The goal is to find the thickness of a hydrogen-capped film with (110) faces at which the electron affinity of SnC (zinc blende) comes to 2.044 eV, give or take 0.040 eV. The tool for this is PBEsol, run in VASP. The calculations could be run only at 3.6, 5.3, 7.1 and 8.9 Å.

The search begins at 8.9 Å, which gives 2.767 eV. The first run sat at one end of the range of settings, and its result came out too high. That leaves settings on one side only. The next run, at 5.3 Å, gives 2.442 eV.

The step helped, but it fell short. We go further, to 3.6 Å. There the value is 2.065 eV. It lies within the tolerance of the target. No further run is needed.